# Target volume per atom within crystals that contain barium

Which of these 10 crystals that contain barium has a volume per atom of 22.34 Å³, give or take 0.50 Å³? We work through them one by one with PBEsol runs in GPAW.

Known mean atomic mass values for the candidates:

```
candidate  structure  mean atomic mass (u)
BaMgC2O6        R-3m                  28.2
Ba2IrBiO6      Fm-3m                  77.2
BaCa2Bi2       P-3m1                 127.1
BaSiGe        I4_1md                  79.3
Ba2TiPbO6     P4/mmm                  62.6
BaBiBrO2        I4mm                  91.6
BaY2CuO5        Immm                  51.0
BaNbMnSb2      I-4m2                 105.7
Ba2VCrS6       P-3m1                  57.0
BaCu2Se2      I4/mmm                  84.5
```

Earlier results for crystals that contain barium show that those with a higher mean atomic mass mostly have a larger volume per atom, which helps pick the next candidate. The first run is BaCu2Se2, giving 20.75 Å³. Below target. Next is BaBiBrO2, with a higher mean atomic mass (91.6 u). Result: 22.14 Å³. This is the crystal we were looking for, found after two runs.